At what biaxial strain in the (100) plane does the density of YB3O6 (Ibam) reach 3.74 g/cm³, within 0.01 g/cm³? Calculations with r2SCAN in the unnamed plane-wave code answer this. For this search, the available settings are -2.4, -1.2, 0, +1.2 and +2.4 %. Values in between cannot be calculated.

The first run, at 0 %, gives 3.69 g/cm³. We know that stretching a crystal usually lowers its density. The current value is too low. This points to -2.4 % as the next setting. The result is 3.80 g/cm³. Draw a straight line through the last two results. It hits the target at about -1.1 %. We run the nearest setting, -1.2 %, and get 3.74 g/cm³. This is within the tolerance. The search ends.